Among 10 crystals of two elements, a crystal with an elastic constant C11 of 80.8 GPa, within 10.0 GPa, was sought by calculating the elastic constant C11 of one candidate after another with PET-OMAD-S+D3(BJ) in UPET.

Values of the mean nearest-neighbour distance from earlier calculations are available for all candidates and are given in the table.

```
candidate    structure  mean nearest-neighbour distance (Å)
GaP        zinc blende                               2.3328
BN         zinc blende                               1.5551
CdS        zinc blende                               2.4992
InP        zinc blende                               2.5217
InAs       zinc blende                               2.6107
TiO2            rutile                               1.9354
HfO2          P4_2/nmc                               2.0502
GeO2          P4_2/mnm                               1.8786
BP         zinc blende                               1.9422
AlP        zinc blende                               2.3493
```

Among crystals of two elements, a larger mean nearest-neighbour distance has in earlier results mostly gone with a lower elastic constant C11, which served as a guide in choosing the next candidate.

Starting with BP, the calculation gives an elastic constant C11 of 308.2 GPa. The result lies above the target, and the search moves to a larger mean nearest-neighbour distance. For AlP (2.3493 Å) the calculation yields 125.1 GPa. A linear estimate from the two latest results places the target near a mean nearest-neighbour distance of 2.4478 Å. The nearest remaining crystal is CdS (2.4992 Å), which yields 75.9 GPa. This crystal is therefore the one that was sought, and the search ended there.